This part of the work searches over biaxial strain in the (001) plane for CaCoNiGe2 (I-4m2) until its mean nearest-neighbour distance matches 2.5048 Å to within 0.0010 Å, using PET-OMat-S calculations in UPET. Only -3, -2, -1 and 0 % are open to us as settings for the runs.

We started at 0 % and got 2.5128 Å. Our current value is too high, and stretching a crystal usually moves its atoms apart. That tells us which side to search, so the next setting was −2 %, giving 2.4981 Å. Drawing a straight line through the last two results puts the target near −1.1 %. We ran the closest available setting, −1 %, and got 2.5054 Å. That is within the tolerance, so the search ends here after three runs.

The table below lists every run described above, in the order in which it was done.

| strain (%) | mean nearest-neighbour distance (Å) |
|---|---|
| 0 | 2.5128 |
| −2 | 2.4981 |
| −1 | 2.5054 |